The question is at which share of Se replaced by S the band gap of ThSeO (P4/nmm) reaches 0.84 eV, within 0.01 eV, and LDA calculations in VASP 6.6.1 are used to find it. These calculations start from structures that had already been relaxed with r2SCAN. Keep in mind that the available settings are limited to 0, 25, 50, 75 and 100 %.

Starting at 0 %, the calculation yields 0.70 eV. The first run used the setting at the very end of the range, and its result was too low, so the search continued with the settings on the only side left, beginning with 25 %. It gave 0.77 eV. A linear estimate from the last two results points to roughly 50 %. Running at 50 %, the nearest setting to that, gives 0.84 eV. That falls within the tolerance, so no further runs are needed.